### Search over biaxial strain in the (001) plane for a given band gap of Sc2GaInN4 (P2_1/m)

The runs below seek the biaxial strain in the (001) plane at which Sc2GaInN4 (P2_1/m) has a band gap of 3.240 eV, within 0.006 eV. All of them were carried out with PBE0 in the unnamed code. Structural relaxation was done in a separate, earlier step with PBEsol, and the values here were computed on the resulting structures. The settings available for runs are -2.4, -1.6, -0.8 and 0 %, and each run uses exactly one of them.

A first calculation at -0.8 % returns 3.280 eV. Being too high, this first value calls for a second run to find the direction. At -2.4 % the result is 3.192 eV. Drawing a straight line through the two most recent results puts the target at about -1.53 %. The closest setting that can be used is -1.6 %, which gives 3.238 eV. The result falls within the tolerance around the target 3.240 eV, which ended the search after three runs.